### Searching crystals that contain silicon for a target shear modulus

This section looks for a crystal among 11 crystals that contain silicon whose shear modulus is 60 GPa, within 3 GPa. Candidates are calculated one after another with MACE-MPA-0 in MACE.

For each candidate, the volume per atom is already known from earlier calculations:

| candidate | volume per atom (Å³) |
|---|---|
| ZrNbSi2O8 (I-4) | 9.97 |
| Ga4SiGeS2 (I-4) | 22.26 |
| PtWMoSi3 (Amm2) | 14.30 |
| Nb7NiSi8 (Pm) | 14.97 |
| NiPd3Pt2Si3 (Pm) | 14.01 |
| Sr3SiS (Imma) | 34.43 |
| SiGe6Sn3 (R3m) | 26.40 |
| VCo6Si6 (P6/mmm) | 11.60 |
| SrSi2Ge2 (P-3m1) | 22.89 |
| WSiSn (Cmcm) | 16.31 |
| CoNiPdRuSi8 (Cm) | 14.40 |

For crystals that contain silicon, earlier results suggest that the shear modulus is mostly lower where the volume per atom is larger. Candidates are chosen with this in mind.

The search begins with ZrNbSi2O8, which gives 99 GPa. With the result too high, Nb7NiSi8 follows, having a larger volume per atom of 14.97 Å³. It gives 60 GPa. With this result, the search has found its crystal.